# Tuning the in-plane stress of AlInO3 (R3m) by biaxial strain in the (0001) plane

The aim is to find the biaxial strain in the (0001) plane that brings the in-plane stress of AlInO3 (R3m) to 7.0 GPa, to within 0.8 GPa. Calculations use MACE-MPA-0 in MACE. The available settings are -2.4, -1.2, +1.2 and +2.4 %, and runs are limited to these.

First, at -2.4 %: -8.8 GPa. It is known that more stretching needs more tensile stress. As the current value is too low, the search moves to -1.2 % and obtains -4.2 GPa. The linear estimate from the last two runs is about +1.7 %. At +1.2 %, the nearest setting available, the result is 3.7 GPa. Drawing a straight line through the last two points puts the target near +2.2 %. We run the closest available setting, +2.4 %, and get 6.9 GPa. This lies within the tolerance of the target, so the search ends after four runs.